# Matching a wanted minimum direct gap within a set of crystals with the rutile structure

The task is to find, among 9 crystals with the rutile structure, one whose minimum direct gap is 2.00 eV, within 0.20 eV. Candidates are calculated one after another with PBE in FLEUR. The mean atomic mass of each candidate is already known and listed below:

| candidate | mean atomic mass (u) |
|---|---|
| ZnCl2 | 45.43 |
| CaCl2 | 36.99 |
| MgCl2 | 31.74 |
| MgH2 | 8.77 |
| CeO2 | 57.37 |
| MgF2 | 20.77 |
| PbI2 | 153.67 |
| CaF2 | 26.02 |
| HfO2 | 70.16 |

Earlier results for crystals with the rutile structure show that those with a higher mean atomic mass mostly have a smaller minimum direct gap. We use this to guide the choice.

The calculation for HfO2, our first candidate, gives a minimum direct gap of 3.90 eV.

The value is above the target. A higher mean atomic mass is therefore sought, and PbI2 (153.67 u) is calculated next, giving 2.20 eV.

This crystal meets the target, and the search ends after two runs.